### Which of the crystals of space group P-6m2 has the wanted Debye temperature

Search over 13 crystals of space group P-6m2 for a Debye temperature of 342.78 K, within 20.00 K. Method: PET-OMat-S. Program: UPET. One candidate per run.

The mean nearest-neighbour distance of each candidate is known from earlier calculations. The table lists them.

| candidate | mean nearest-neighbour distance (Å) |
|---|---|
| TiZnIn2N4 | 2.0709 |
| NiIrRu2 | 2.5993 |
| Ta2WCN2 | 2.2022 |
| Ni3Ge2 | 2.3671 |
| SiC | 1.7698 |
| HfV5N6 | 2.0782 |
| Ni4HgGe | 2.4445 |
| AlMoC2 | 2.0187 |
| LiY2ZnIn2 | 2.9212 |
| Co6NiAg | 2.4830 |
| Ti6NbCrC4 | 2.2390 |
| Nb4BP2N | 2.3390 |
| Co6NiIr | 2.4889 |

For crystals of space group P-6m2, earlier results indicate that the Debye temperature is mostly lower where the mean nearest-neighbour distance is larger. The search uses this to decide which candidate to try.

The search starts with Ti6NbCrC4. The result is 479.76 K. That is too high. So the next candidate has a larger mean nearest-neighbour distance: Ni4HgGe, with 2.4445 Å. It gives 197.28 K. By a straight line through the two latest results, the target lies near a mean nearest-neighbour distance of 2.3387 Å. Nb4BP2N is closest among the rest, at 2.3390 Å, and gives 532.19 K. Linear estimate: a mean nearest-neighbour distance of about 2.3987 Å. Nearest remaining candidate: Ni3Ge2, with 2.3671 Å. Result: 351.69 K. This crystal meets the target. Done.